At which pressure does the band gap of Sr2MgNb2PbO9 (P-3m1) come to 4.69 eV, within 0.01 eV? Runs with HSE06@PBE in GPAW 26.7.0 were made to find out. These calculations used structures relaxed previously with PBE. Runs were possible only at the following settings: 0, 5, 10, 15 and 20 GPa.

A first run at 0 GPa gave 4.79 eV. After the first run at an extreme setting gave a value that was too high, the search was limited to settings on one side. The result for 5 GPa was 4.75 eV. The last step had gone the right way but not far enough, so the next run was made further on, at 15 GPa. It gave 4.63 eV. The last two runs, joined by a straight line, met the target near 10.0 GPa. The next run used 10 GPa, as near as was available, and gave 4.69 eV. That met the target of 4.69 eV within the tolerance, so the search stopped.